At what biaxial strain in the (0001) plane does the density of Mg2CdHg3O6 (R3) reach 8.018 g/cm³, to within 0.010 g/cm³? We answer this with calculations using r2SCAN+rVV10 in the unnamed code. It should be borne in mind that the computations are limited to -1, 0, +1 and +2 %.

The first run, at +2 %, gives 7.787 g/cm³. Our value is too low at this stage. Since stretching a crystal usually lowers its density, the next setting to try is +1 %, and it gives 7.859 g/cm³. Drawing a straight line through the two most recent results, we expect the target near -1.2 %. We therefore run at -1 %, the closest setting to hand, and obtain 8.025 g/cm³. The value is now close enough to 8.018 g/cm³, and no further runs are needed.